Using SevenNet with SevenNet-0, the formation energy is calculated for one candidate at a time, to find which of 12 crystals of space group C2/m has a value of −0.33 eV/atom, within 0.08 eV/atom. The following table shows the mean nearest-neighbour distance of the candidates, which is known from earlier calculations.

| candidate | mean nearest-neighbour distance (Å) |
|---|---|
| Fe3Ni4 | 2.41 |
| W2Si3Ge | 2.63 |
| LaScCu2O4 | 1.94 |
| Mg4SiSnO8 | 1.92 |
| Zr6CuAu2 | 2.96 |
| Li2Cu2TeO6 | 1.99 |
| ZnGa4CdO8 | 1.96 |
| Ti2NbN3 | 2.13 |
| SiGeO4 | 1.82 |
| Ba2Na4SrCaBi4 | 3.26 |
| Mg2As2O7 | 1.78 |
| Sc6BN7 | 2.07 |

Previous results for crystals of space group C2/m indicate that the formation energy is mostly higher where the mean nearest-neighbour distance is larger. This relation guided the search. The search starts with Li2Cu2TeO6, which gives −1.19 eV/atom. The result lies below the target, so W2Si3Ge is tried next, as its mean nearest-neighbour distance is larger (2.63 Å). It gives −0.30 eV/atom. With this value inside the tolerance, this crystal is the one that was looked for.